Finding a crystal of the desired work function among films with (0001) faces

Among 12 films with (0001) faces, one was sought whose work function came to 4.091 eV, to within 0.030 eV. The candidates were calculated one by one with r2SCAN, using VASP.

Earlier calculations had already given the mean nearest-neighbour distance for every candidate. These values are collected below.

| candidate | crystal structure | film | mean nearest-neighbour distance (Å) |
|---|---|---|---|
| Zr3N2(0001) | R-3c | 10.4 Å | 2.179 |
| Te(0001) | P3_121 | 10.0 Å | 2.774 |
| Al(0001) | P6_3/mmc | 11.8 Å | 2.808 |
| WSn2(0001) | P6_222 | 5.0 Å | 2.756 |
| Ga2InAu2(0001) | P6_3/mmc | 19.3 Å | 2.641 |
| BaPb3(0001) | R-3m | 14.2 Å | 3.373 |
| GaP(0001) | R-3m | 12.7 Å | 2.320 |
| WSi2(0001) | P6_222 | 4.4 Å | 2.528 |
| AlRh3(0001) | P6_3/mmc | 6.5 Å | 2.622 |
| WMo2(0001) | CdI2 type | 13.6 Å | 2.635 |
| Sc3Al(0001) | P6_3/mmc | 5.0 Å | 2.969 |
| Zr3Al(0001) | P6_3/mmc | 7.5 Å | 2.993 |

Previous results had indicated that, among films with (0001) faces, a larger mean nearest-neighbour distance usually meant a smaller work function, and candidates were chosen with this in view.

For Te(0001), the first candidate, the work function was 4.649 eV. Since the result was too high, the search moved to Zr3Al(0001), a crystal with a larger mean nearest-neighbour distance of 2.993 Å. Its value was 3.922 eV. A straight line through the last two results put the target at a mean nearest-neighbour distance of about 2.942 Å. Of the candidates left, Sc3Al(0001) came nearest, at 2.969 Å, and it gave 3.823 eV. Against expectation, the result for Sc3Al(0001) lay further from the target, showing that the mean nearest-neighbour distance was not all that counted. Further candidates followed. As the value was below the target, Al(0001) was calculated next, having a smaller mean nearest-neighbour distance, 2.808 Å. It gave 4.119 eV. This result met the target of 4.091 eV within the tolerance, so the crystal sought had been identified after four runs.